### A crystal with a chosen surface energy among films with (0001) faces

We looked for a crystal among 11 films with (0001) faces whose surface energy is 1.540 J/m², within 0.070 J/m², calculating one candidate at a time using PBE in VASP.

The mean nearest-neighbour distance of each candidate is known from earlier calculations and listed below.

| candidate | crystal structure | film | mean nearest-neighbour distance (Å) |
|---|---|---|---|
| NbMo2(0001) | CdI2 type | 5.6 Å | 2.55 |
| Gd2O3(0001) | P-3m1 | 11.9 Å | 2.33 |
| NbSi2(0001) | P6_222 | 4.4 Å | 2.59 |
| Na3P(0001) | P6_3/mmc | 13.2 Å | 2.90 |
| In2Se3(0001) | R-3c | 12.6 Å | 2.74 |
| Tb(0001) | hcp | 5.8 Å | 3.40 |
| NbC(0001) | P6_3/mmc | 11.1 Å | 2.13 |
| Rh(0001) | hcp | 4.4 Å | 2.64 |
| Mn3Sn(0001) | P6_3/mmc | 8.6 Å | 2.56 |
| Cu3Sn(0001) | P6_3/mmc | 6.5 Å | 2.66 |
| MgCd3(0001) | P6_3/mmc | 5.1 Å | 3.12 |

Earlier data on films with (0001) faces point the way here. Those with a larger mean nearest-neighbour distance mostly show a lower surface energy.

1. Starting with NbMo2(0001), the calculated surface energy is 3.068 J/m².
2. That is too high, so a crystal with a larger mean nearest-neighbour distance comes next: MgCd3(0001), with a mean nearest-neighbour distance of 3.12 Å. It gives 0.446 J/m².
3. A straight-line estimate through the last two results lands at a mean nearest-neighbour distance of about 2.88 Å. Since Na3P(0001), at 2.90 Å, is closest among the rest, it was run next and gave 0.324 J/m².
4. Here Na3P(0001) moved the result away from the target, against expectation from the rule of thumb. The mean nearest-neighbour distance alone does not settle it, and we go on. Since the value is too low, the next candidate should have a smaller mean nearest-neighbour distance. That is Mn3Sn(0001), at 2.56 Å, and it yields 1.504 J/m².

This crystal meets the target of 1.540 J/m² and is the one we wanted. The search took four runs.